**Selecting a crystal from crystals of space group R3m by its minimum optical phonon frequency**

The target is a minimum optical phonon frequency of 28 cm⁻¹, within 3 cm⁻¹, and the candidates are 11 crystals of space group R3m. Calculations with PET-OMat-S in UPET 0.3.1 are run for one candidate after another. Earlier calculations provide the bulk modulus for every candidate, as shown in the following table.

| candidate | bulk modulus (GPa) |
|---|---|
| Zr2Nb3C2N3 | 253.9 |
| Al5B2N7 | 213.5 |
| Si4Ge5Pb | 59.6 |
| MgZn4Se5 | 53.0 |
| TaAlSiC | 160.5 |
| Mg4ZnTe3S2 | 41.5 |
| Ni2PdRu2Si10 | 144.8 |
| Al2Ni2Cu3 | 134.2 |
| Be3Hg2Se3S2 | 58.7 |
| AlGa2BN4 | 201.3 |
| Al3Ga2Sb2As3 | 53.9 |

Among crystals of space group R3m, a higher bulk modulus has mostly gone with a higher minimum optical phonon frequency in earlier results. This trend guides the choice of candidates.

1. For the first candidate, AlGa2BN4, the calculation gives 103 cm⁻¹.
2. To bring the value down, the next candidate should have a lower bulk modulus. The choice is Si4Ge5Pb, at 59.6 GPa, which gives 30 cm⁻¹.

This crystal is the one that was looked for, so the search ends here.